**Selection of a crystal with a given bulk modulus from crystals of space group Immm that contain oxygen**

Among 14 crystals of space group Immm that contain oxygen, a crystal with a bulk modulus of 235.18 GPa (tolerance 6.00 GPa) is sought. Candidates are calculated one after the other with PET-OMAD-S using UPET. The table below lists the candidates together with their mean nearest-neighbour distance, as obtained in earlier calculations.

```
candidate   mean nearest-neighbour distance (Å)
W3GeO8                                     1.93
WSn3O8                                     2.01
WSi3O8                                     1.80
La3Mo2N3O4                                 2.13
La3Ge2N3O4                                 2.11
WGe3O8                                     1.93
Ge3PbO8                                    1.92
W3SiO8                                     1.86
RbO                                        2.15
SiGe3O8                                    1.83
Ca2CuO3                                    2.03
HfSn3O8                                    2.07
La3Si2N3O4                                 2.11
SiSn3O8                                    1.90
```

Earlier results for crystals of space group Immm that contain oxygen show that a larger mean nearest-neighbour distance mostly goes with a lower bulk modulus. This is used to guide the choice of candidates.

Starting with Ca2CuO3, the result is 118.88 GPa. The value falls short of the target. Next, SiGe3O8 is chosen for its smaller mean nearest-neighbour distance (1.83 Å), and 236.04 GPa is obtained. This crystal is accordingly taken as the one that was looked for, and no further crystals are examined.